### Finding the share of Ni replaced by Pd that gives Ni2CuSn (Heusler) a set lattice parameter a

We want the share of Ni replaced by Pd at which the lattice parameter a of Ni2CuSn (Heusler) reaches 5.966 Å, within 0.020 Å. MACE-MPA-0 calculations in MACE 0.3.16 answer this. We restrict the search to the settings we can compute, which are 0, 25, 50, 87.5 and 100 %.

We start at 100 %. The result is 6.324 Å. The first run used a setting at one end of the range and gave a value that is too high. Only settings on one side remain. The next run therefore uses 50 %, which gives 6.165 Å.

The change helps, but too little. The next run goes further, to 25 %, and yields 6.075 Å. The value moves toward the target but stops short. We push on to 0 %. This gives 5.975 Å. Target met: 0 % yields 5.975 Å. This takes four runs.